At which biaxial strain in the (100) plane does the volume per atom of ZrHf3O8 (P-4m2) come to 10.669 Å³, within 0.020 Å³? PBEsol calculations in VASP 6.6.1 were used to find out. Runs were possible only at -1.6, -0.8, 0, +0.8 and +1.6 %.

The search started at 0 %, which gave 10.866 Å³. It was known that stretching a crystal usually gives it more volume. As the current value was too high, the search moved to -1.6 %, which gave 10.657 Å³. The result met the target of 10.669 Å³ within the tolerance, so no further runs were made. The runs, interpolated, gave about -1.508 % as the setting for exactly 10.669 Å³.